# Searching crystals that contain gallium for a target maximum zone-centre phonon frequency without LO shift

We want to find, among 10 crystals that contain gallium, one with a maximum zone-centre phonon frequency without LO shift of 464 cm⁻¹, give or take 20 cm⁻¹. Candidates are calculated one after another with PET-MAD-S 1.6 in UPET.

From previous calculations, the bulk modulus of each candidate is as follows.

| candidate | structure | bulk modulus (GPa) |
|---|---|---|
| YSc2GaN4 | C2/m | 185.84 |
| AlGa2As2N | P3m1 | 90.22 |
| AlGa2AsN2 | P3m1 | 127.32 |
| Ga5As4P | I-4m2 | 65.29 |
| CaGa2Sb2 | R-3m | 46.19 |
| AlGa4As4N | R3m | 77.71 |
| AlGa2In3Sb6 | P3m1 | 45.71 |
| Al3GaInP5 | Imm2 | 76.74 |
| BaLiGaF6 | P312 | 54.16 |
| Ga3Pt2Sn | R3m | 101.93 |

Earlier results for crystals that contain gallium show that those with a higher bulk modulus mostly have a higher maximum zone-centre phonon frequency without LO shift, which guides the choice. Starting with YSc2GaN4, the result is 642 cm⁻¹. Too high, then, so we look for a lower bulk modulus and pick AlGa2AsN2 (127.32 GPa). The result is 693 cm⁻¹. Against the rule of thumb, AlGa2AsN2 ends up further from the target. The bulk modulus is therefore only part of the picture, and the search continues. Since the value is too high, a crystal with a lower bulk modulus comes next. That is Al3GaInP5, at 76.74 GPa, and it yields 467 cm⁻¹. That makes this the crystal we were after, and the search is complete.